**Finding the thickness of a film with (110) faces at which MgCdSe2 (I-42d) reaches a target minimum direct gap**

At which thickness of a film with (110) faces does the minimum direct gap of MgCdSe2 (I-42d) reach 1.781 eV, within 0.030 eV? We answer this with PBEsol calculations in GPAW. The available settings are 4.2, 8.5, 12.7 and 17 Å. Runs at any other setting are not possible.

We start at 8.5 Å. The result is 2.026 eV. This lies above the target. A second run at 12.7 Å shows the direction. It gives 1.864 eV. The step helped, but too little. A run further on, at 17 Å, gives 1.770 eV. The result lies within the tolerance of the target value. We stop.